We have 9 crystals of space group I4/m that contain oxygen. We want one with a degree of spin polarisation near the Fermi level of 72.6 %, give or take 2.0 %. Each candidate is calculated separately with PBEsol in the unnamed plane-wave code.

Here is the mean nearest-neighbour distance of each candidate. We know these from earlier calculations.

| candidate | mean nearest-neighbour distance (Å) |
|---|---|
| Sr2FePbO6 | 2.048 |
| Sr2RuSnO6 | 2.105 |
| Sr2HfRuO6 | 2.108 |
| Sr2CoTeO6 | 2.084 |
| Ca2FePbO6 | 2.007 |
| Sr2TiRuO6 | 2.083 |
| Ca2LiRuO6 | 1.986 |
| Sr2RuGeO6 | 2.036 |
| Sr2NbRuO6 | 2.109 |

For crystals of space group I4/m that contain oxygen, a larger mean nearest-neighbour distance mostly goes with a higher degree of spin polarisation near the Fermi level. That is what earlier results show. So it guides which candidate we pick.

1. First up is Sr2TiRuO6, which gives 53.9 %.
2. Below target. We go to Sr2NbRuO6, with its larger mean nearest-neighbour distance of 2.109 Å, and get 72.5 %.

That is close enough to the target. This crystal is the one, and it took two runs to find.